Searching crystals that contain magnesium for a target effective electron mass

We look for an effective electron mass of 0.26 mₑ, within 0.01 mₑ, among 13 crystals that contain magnesium. Each candidate is calculated in turn with WC in GPAW.

From previous calculations, the band gaps of the candidates are:

\begin{tabular}{lrr}
\hline
candidate & structure & band gap (eV) \\
\hline
MgAl2S4 & spinel & 2.43 \\
BaMg2P2 & P-3m1 & 1.05 \\
Mg3AsP & P3m1 & 1.04 \\
MgZnCdSe3 & P3m1 & 0.95 \\
Mg2HgTe2Se & I-4m2 & 0.78 \\
MgBeC & half-Heusler & 0.88 \\
MgCd2Te3 & P3m1 & 1.04 \\
Ca2MgSe3 & P-3m1 & 2.07 \\
Mg4PI5 & P-62m & 1.29 \\
MgHgTeSe & P3m1 & 0.33 \\
MgZnCdTe3 & P3m1 & 0.95 \\
MgZnCdS3 & P3m1 & 1.60 \\
MgCd2S3 & P3m1 & 1.47 \\
\hline
\end{tabular}

Earlier results for crystals that contain magnesium show that those with a larger band gap mostly have a larger effective electron mass. This guides the choice of the next candidate. We start with MgCd2Te3. Its effective electron mass comes out as 0.09 mₑ. Below the target. Next is MgZnCdS3, with a band gap of 1.60 eV, which is larger. The calculation gives 0.17 mₑ. A linear estimate through the last two points gives a band gap of about 2.23 eV. The remaining crystal closest to that is Ca2MgSe3, at 2.07 eV. It comes out at 0.41 mₑ. The runs are finished, with no crystal reaching the target. The search rule and the results collected so far suggest a band gap between 1.60 eV and 2.07 eV. Among the candidates not yet tried, none falls between these two values. The best result came from MgZnCdS3, at 0.17 mₑ.